# Search over uniaxial strain along x for the volume per atom of ZnO (wurtzite)

The question was at which uniaxial strain along x the volume per atom of ZnO (wurtzite) reached 11.97 Å³, within 0.02 Å³. It was answered with PBE calculations in the unnamed plane-wave code. Runs were available for -3, -2.4, -1.8, -1.2, -0.6 and 0 %, and only for these.

Starting at -2.4 %, the calculation returned 12.03 Å³.

-3 % was run next and gave 11.96 Å³. It lay on the side indicated by physics, since stretching a crystal usually gives it more volume and the value so far had been too high.

That met the target: at -3 %, the result was 11.96 Å³, after two runs in all.

Interpolation between the runs put exactly 11.97 Å³ at about -2.914 %.